At which biaxial strain in the (100) plane does the strain normal to the plane of Ti3O5 (C2/m) reach 0.55 %, within 0.10 %? Calculations with PET-OMat-S in UPET answer this. Values are available at -1, -0.5, +0.5 and +1 %. Other settings have no entries.

The search begins at -1 %, with a result of 1.03 %.

The value so far is too high. Since a crystal that is stretched in a plane usually gets thinner across it, the next run uses -0.5 %. It gives 0.50 %.

The target is met within the tolerance. The search ends after two runs.